### Hg3Bi2S2Cl8 (C2/m): biaxial strain in the (001) plane needed for a chosen density

Target: a density of 5.824 g/cm³ for Hg3Bi2S2Cl8 (C2/m), within 0.008 g/cm³, to be reached by adjusting the biaxial strain in the (001) plane. Runs use PBE+D3(BJ) in ABINIT 10.8.3. The settings open to us are limited to -3, -2, -1 and 0 %.

At 0 % the result is 5.654 g/cm³. Current result too low, and stretching a crystal usually lowers its density, so the search moves to -1 %. Result: 5.708 g/cm³. By a straight line through the last two points, the target lies at about -3.1 %. The run at -3 %, the closest setting available, gives 5.819 g/cm³. The search ends with this run, as the result lies within the tolerance.